# Adjusting share of Y replaced by Sc to reach a chosen lattice parameter c in YSb (rock salt)

Goal: a lattice parameter c of 6.218 Å (tolerance 0.020 Å) for YSb (rock salt), by adjusting the share of Y replaced by Sc. Method: MACE-MPA-0 in MACE. Only the settings 0, 33.3, 66.7 and 100 % are open to me for calculations.

I began with a run at 66.7 %, which gave 6.024 Å. The value is below the target. To find the direction, I tried 0 %, which gave 6.219 Å. The result lies within the tolerance of the target, so no further runs are needed. By interpolation between the runs, the value would equal 6.218 Å at about 0.3 %.